### Screening crystals that contain sodium for a target elastic constant C11

Which of 11 crystals that contain sodium has an elastic constant C11 of 258.09 GPa, within 7.00 GPa? We calculate the elastic constant C11 one candidate at a time with MACE-MPA-0 in MACE 0.3.16. For each candidate, the formation energy is known from earlier calculations and is listed below.

```
candidate           formation energy (eV/atom)
NaYBiI (P4/mmm)                        -0.9574
NaLiFe2As2 (P4mm)                      -0.3445
NaAg7O4 (R-3m)                         -0.3330
NaHfCu3Se4 (P-43m)                     -0.7107
NaRu2BiO6 (P4/mmm)                     -1.1584
NaPt2S3 (R-3m)                         -0.6150
NaTa2AgO6 (R3)                         -2.4873
Na3Ag3I2O2 (P-4m2)                     -0.8256
NaLiFe2Sb2 (P4mm)                      -0.1171
NaNb2AgO6 (R3)                         -2.2570
Na2Li2SO (R-3m)                        -1.1494
```

Prior data on crystals that contain sodium link a higher formation energy with a lower elastic constant C11 in most cases. This relation directs the search. The first candidate is Na3Ag3I2O2, with an elastic constant C11 of 59.93 GPa. Since the value lies below the target, we choose NaTa2AgO6, a crystal with a lower formation energy (-2.4873 eV/atom). It returns 254.64 GPa. The search concludes with this crystal, which matches the target.